The task is to find, among 11 crystals of space group P2_1/c, one whose mean nearest-neighbour distance is 2.05 Å within 0.03 Å. Candidates are calculated one by one with r2SCAN, using VASP. Already available for all candidates is the mean atomic mass, listed in the following table.

| candidate | mean atomic mass (u) |
|---|---|
| TiSiO4 | 23.32 |
| TiVO4 | 27.13 |
| ZrSe2 | 83.06 |
| CsSb | 127.34 |
| NaTeHO4 | 30.80 |
| Sr2ZrHfO6 | 54.09 |
| NbVSe4 | 76.62 |
| TlBS3 | 62.27 |
| LuYAl2O6 | 41.38 |
| HfSe2 | 112.14 |
| TiSe2 | 68.60 |

Earlier results for crystals of space group P2_1/c show that those with a higher mean atomic mass mostly have a larger mean nearest-neighbour distance. This trend guides the choice of candidates.

Calculated first, HfSe2 has a mean nearest-neighbour distance of 2.66 Å.

Since the value exceeds the target, the search moves to TiSe2, whose mean atomic mass of 68.60 u is lower. Its result is 2.52 Å.

The result lies above the target. The next candidate therefore has a lower mean atomic mass, namely LuYAl2O6 at 41.38 u, and gives 1.84 Å.

Drawing a straight line through the last two points, one expects the target at a mean atomic mass of roughly 49.79 u. The nearest remaining crystal is Sr2ZrHfO6, with 54.09 u, which yields 2.17 Å.

No further candidate remains whose mean atomic mass lies between 41.38 u and 54.09 u, the range in which the results so far and the rule of the search locate a crystal with 2.05 Å. The best approach to it was made by Sr2ZrHfO6, at 2.17 Å, and the search is concluded.